Among 10 films that contain caesium, we look for one whose ionisation energy equals 6.8 eV to within 0.1 eV. The ionisation energy is calculated with PBE in VASP, one candidate after another. The starting point for these calculations was a set of structures already relaxed with PBEsol. Each candidate's band gap is already available from earlier calculations, and the table below sets these values out.

| candidate | crystal structure | film | band gap (eV) |
|---|---|---|---|
| Cs2TiCl6(111) | Fm-3m | 5.9 Å | 2.40 |
| Cs2NaBr3(11-20) | P-3m1 | 9.5 Å | 3.88 |
| Cs3I2Br(100) | Cmmm | 15.7 Å | 3.40 |
| CsCl(110) | rock salt | 7.3 Å | 3.96 |
| CsBr(110) | CsCl type | 6.0 Å | 3.97 |
| Cs2HfCl6(111) | Fm-3m | 17.8 Å | 4.26 |
| Cs2BrCl(11-20) | R-3m | 10.0 Å | 4.00 |
| CsRbO2(100) | Imm2 | 4.2 Å | 0.96 |
| CsI(001) | rock salt | 11.4 Å | 3.97 |
| CsBSe3(001) | P2_1/c | 11.8 Å | 1.57 |

Earlier results for films that contain caesium show that those with a larger band gap mostly have a higher ionisation energy, and this guides our choice among the candidates. Our first choice is CsBr(110), for which we obtain 5.2 eV. As the last result is too low, we pick Cs2HfCl6(111), whose band gap of 4.26 eV is larger, and find 6.8 eV. The search ends with Cs2HfCl6(111), whose value of 6.8 eV meets the target after two runs.